The aim is to identify, among 12 crystals that contain hafnium, a crystal whose band gap is 2.18 eV within 0.10 eV. Candidates are calculated sequentially with LDA, using GPAW 26.7.0. The crystal structures had been relaxed beforehand with r2SCAN.

For each candidate, the mean atomic mass is known in advance. The values are as follows.

| candidate | mean atomic mass (u) |
|---|---|
| Hf4CN3 (Cmmm) | 96.00 |
| Zr2HfTiO8 (Cm) | 44.73 |
| Hf3Ti2NbN6 (C2/m) | 67.35 |
| Hf2TiSnO8 (I-42m) | 54.30 |
| HfSnO4 (P-42_1m) | 60.20 |
| Sc2Hf2O7 (Fd-3m) | 50.81 |
| ZrHf2C3 (P2_1/m) | 80.71 |
| ZrHfSn2O8 (Pm) | 52.93 |
| HfTiNbN3 (Imm2) | 60.21 |
| Hf2SnPb3O9 (Amm2) | 82.75 |
| HfWO5 (I4mm) | 63.19 |
| ScHfGa4 (Pmmm) | 83.72 |

Earlier results for crystals that contain hafnium show that those with a higher mean atomic mass mostly have a smaller band gap. This guides the choice of candidates.

HfWO5 is calculated first. Its band gap is 1.42 eV.

This is below the target, so a crystal with a lower mean atomic mass is taken next: Hf2TiSnO8, with a mean atomic mass of 54.30 u. It gives 2.14 eV.

Hf2TiSnO8 meets the target with 2.14 eV, after two runs.